**Determination of the biaxial strain in the (100) plane at which LiTaO3 (Cmcm) attains a prescribed volume per atom**

For LiTaO3 (Cmcm), the biaxial strain in the (100) plane is sought at which the volume per atom equals 13.64 Å³ within a tolerance of 0.02 Å³. The calculations are done with PBEsol in VASP. The settings for which runs can be made are limited to -3, -2, -1 and 0 %. Values between or beyond these cannot be calculated.

Starting at 0 %, the calculation gives 13.97 Å³. With the value too high, the choice of the next setting follows from physics: stretching a crystal usually gives it more volume. The run at -2 % gives 13.65 Å³. This lies within the tolerance of the target value, and no further runs are needed.